The question is at what biaxial strain in the (001) plane the density of Pd2SiGe (Pmn2_1) reaches 8.421 g/cm³, to within 0.009 g/cm³. It is answered by calculations with r2SCAN in VASP. For reference, the available settings are -0.75, 0, +0.75 and +1.5 %, and no others.

First run at +0.75 %: 8.355 g/cm³.

Current result too low. Physically, stretching a crystal usually lowers its density. That points towards -0.75 %, which returns 8.478 g/cm³.

Drawing a straight line through the last two points puts the target near -0.05 %. We run the nearest available setting, 0 %, and get 8.418 g/cm³.

This meets the target of 8.421 g/cm³ to within the tolerance, and the search ends.